**A search of crystals that contain scandium for a given band gap**

We look for a band gap of 1.91 eV, within 0.10 eV, among 10 crystals that contain scandium. Each candidate gets its own LDA calculation in VASP 6.6.1.

Earlier calculations give the formation energy for each candidate. The values are listed below.

```
candidate           formation energy (eV/atom)
La3ScGe3 (P-6m2)                        −0.705
Ba2ScTaO6 (P4/mmm)                      −3.541
LaYSc2O6 (P-3m1)                        −3.879
ScSbTe3 (C2)                            −0.539
ScIn3C3 (P-6m2)                          0.988
Sc2CdS4 (Ama2)                          −1.491
MgSc4CdS8 (F-43m)                       −1.808
Sc3GaIn2N6 (C2/m)                       −1.145
ScAl2GaN4 (P3m1)                        −1.496
ScTi6V (P-6m2)                           0.097
```

For crystals that contain scandium, formation energy and band gap mostly move in opposite directions in earlier results. A higher formation energy thus points to a smaller band gap. This rule is limited to crystals that contain scandium. We start with La3ScGe3, which gives 0.00 eV. Too low. Next comes Ba2ScTaO6, whose formation energy is lower at −3.541 eV/atom. Its result is 0.93 eV. Since the result is too low, the next choice is LaYSc2O6, with a lower formation energy of −3.879 eV/atom. The calculation gives 3.19 eV. The range from −3.879 eV/atom to −3.541 eV/atom is where the wanted formation energy should lie. That range follows from the results so far and the rule that guided the search. It contains no untried candidate. The closest result was 0.93 eV, for Ba2ScTaO6. The search ends here without a match.